Among 12 films with (100) faces, which one reaches a surface energy of 3.148 J/m² within 0.100 J/m²? r2SCAN calculations in VASP 6.6.1 test one candidate at a time. Earlier calculations give the mean nearest-neighbour distance of each candidate:

```
candidate       crystal structure    film  mean nearest-neighbour distance (Å)
RuC2(100)                    Pmmn   6.4 Å                               1.6320
TiCoSiGe(100)              Pmn2_1   3.8 Å                               2.3426
Cs2PdI6(100)               I4/mmm   4.4 Å                               2.9745
LaScGe(100)                I4/mmm   6.5 Å                               2.9612
LaCuSO(100)                P4/nmm   3.9 Å                               2.2797
Ag3PS4(100)                Pmn2_1  11.3 Å                               2.2147
Ga2In3P5(100)                  C2   9.0 Å                               2.4225
Ta3WN4(100)                  Imm2   4.4 Å                               2.0993
Mo2SiC(100)                Pmn2_1   8.9 Å                               2.1183
PtIrSiGe(100)              Pmn2_1  10.8 Å                               2.3934
Ga3In2Sb5(100)               Imm2   8.9 Å                               2.6850
In5Sb2As3(100)              I-4m2   6.7 Å                               2.7020
```

Earlier results for films with (100) faces show that those with a larger mean nearest-neighbour distance mostly have a lower surface energy. This guides the choice among the candidates.

1. The first candidate is In5Sb2As3(100), with a surface energy of 0.538 J/m².
2. Too low, so the search moves to a smaller mean nearest-neighbour distance. The choice is RuC2(100), with 1.6320 Å, which gives 3.160 J/m².

This is the crystal that was looked for, and the search stops here.